## Finding a crystal of chosen electron affinity among films that contain niobium

One candidate at a time, the electron affinity of 9 films that contain niobium is calculated with PBEsol in Quantum ESPRESSO 7.5 until one comes to 5.5 eV within 0.1 eV. The table sets out the mean nearest-neighbour distance of every candidate, as known from earlier calculations.

| candidate | crystal structure | film | mean nearest-neighbour distance (Å) |
|---|---|---|---|
| NbCoO4(110) | C2/m | 3.6 Å | 1.836 |
| NbVN2(11-20) | P3m1 | 6.1 Å | 1.884 |
| NaNbO3(11-20) | R3c | 8.2 Å | 1.946 |
| TaNbO5(010) | Cm | 7.7 Å | 1.868 |
| LaNbO4(001) | I4_1/a | 8.6 Å | 1.951 |
| Ba2YNbO6(110) | Fm-3m | 5.9 Å | 2.105 |
| LiNbO2(11-20) | P6_3/mmc | 5.8 Å | 1.963 |
| ScNbO4(100) | Pmn2_1 | 10.2 Å | 1.902 |
| LiNbO3(001) | C2/c | 14.7 Å | 1.887 |

For films that contain niobium, earlier data link a larger mean nearest-neighbour distance to a smaller electron affinity in most cases, and this steers the selection. First comes LiNbO2(11-20). Its electron affinity is 2.8 eV. Below target. Next is TaNbO5(010), whose mean nearest-neighbour distance is smaller, at 1.868 Å. It returns 4.1 eV. The last result is too low, so a crystal with a smaller mean nearest-neighbour distance comes next: NbCoO4(110), at 1.836 Å. It gives 5.5 eV. That matches the target of 5.5 eV within the tolerance, so this is the crystal looked for, found after three runs.